### Screening films with (110) faces that contain nitrogen for a target band gap

Target: a band gap of 2.033 eV, within 0.100 eV, among 10 films with (110) faces that contain nitrogen. Candidates are calculated sequentially with PBEsol in VASP 6.6.1.

For reference, the table below lists the mean nearest-neighbour distance of every candidate, taken from earlier calculations.

```
candidate	crystal structure	film	mean nearest-neighbour distance (Å)
Ti2N2O(110)	Cmc2_1	10.3 Å	1.822
LiZnN(110)	half-Heusler	10.3 Å	2.046
MgSiN2(110)	I-42d	9.8 Å	1.799
NaSi2N3(110)	Cmc2_1	14.3 Å	1.815
HfTi2N2O(110)	I4mm	4.3 Å	2.097
Hf3C2N(110)	I4/mmm	9.1 Å	2.214
ZrTi2CN2(110)	I4/mmm	6.6 Å	2.082
HfN(110)	rock salt	9.6 Å	2.182
ZrHf2CN2(110)	I4mm	6.8 Å	2.211
CaGeN2(110)	I-42d	7.7 Å	1.948
```

The choice of candidate is guided by earlier results for films with (110) faces that contain nitrogen: in these, the mean nearest-neighbour distance and band gap mostly move in opposite directions, so a larger mean nearest-neighbour distance points to a smaller band gap.

1. The calculation for Hf3C2N(110), the first candidate, yields a band gap of 0.000 eV.
2. Since the value is too low, LiZnN(110) is tried next because of its smaller mean nearest-neighbour distance of 2.046 Å. Its result is 0.631 eV.
3. Too low. The next choice is Ti2N2O(110), whose mean nearest-neighbour distance of 1.822 Å is smaller, and it yields 2.147 eV.
4. As the value exceeds the target, a crystal with a larger mean nearest-neighbour distance is chosen next. This is CaGeN2(110), at 1.948 Å, and the result is 1.998 eV.

As this falls within the tolerance, the search ends with this crystal after four runs.